# Setting the density of ScGa3O6 (Cm) through the biaxial strain in the (001) plane

At which biaxial strain in the (001) plane does the density of ScGa3O6 (Cm) come to 5.367 g/cm³, within 0.010 g/cm³? I answered this with calculations using PBEsol in VASP 6.6.1. Only -3.6, -2.4, -1.2 and 0 % can be used as settings.

I started at 0 %, which gives 5.205 g/cm³.
At this point the result was too low. It is known that stretching a crystal usually lowers its density, so the next run used -2.4 % and gave 5.371 g/cm³.
That is close enough to the target of 5.367 g/cm³, and no further runs were needed.